The task: find, among 13 crystals of three elements, one with a band gap of 1.2 eV, to within 0.2 eV. Each candidate is calculated separately with PBEsol in SIESTA 5.4.2. The atomic positions and cells were first relaxed with PBE.

The table below gives the mean atomic mass of all candidates. These values are known beforehand.

```
candidate  structure  mean atomic mass (u)
Fe7Co5Ni2       Cmmm                    57
CuAuSn8         C222                   121
Ta3Nb3Pb2        R32                   154
KCo2Hg9       P6/mmm                   164
YScO3       P6_3/mmc                    36
LuBO3           R-3c                    47
FeNi5O6         C2/m                    37
ZrHfO4         P-4m2                    56
FeCoNi2       P4/mmm                    58
In2TeS        Pmn2_1                    97
ScHO2           Pnma                    19
Zr2HfO6        P-3m1                    51
YAl3N4          P3m1                    28
```

In crystals of three elements, mean atomic mass and band gap mostly move in opposite directions: a higher mean atomic mass goes with a smaller band gap. Earlier results show this, and we use it here.

The first candidate is LuBO3. Its band gap comes out at 4.9 eV.

Too high. We move to a higher mean atomic mass and pick CuAuSn8, whose mean atomic mass is 121 u. This gives 0.0 eV.

A straight line through the last two results reaches the target at a mean atomic mass near 103 u. The closest candidate still left is In2TeS (97 u), which gives 1.1 eV.

This is the crystal we wanted. It took three runs.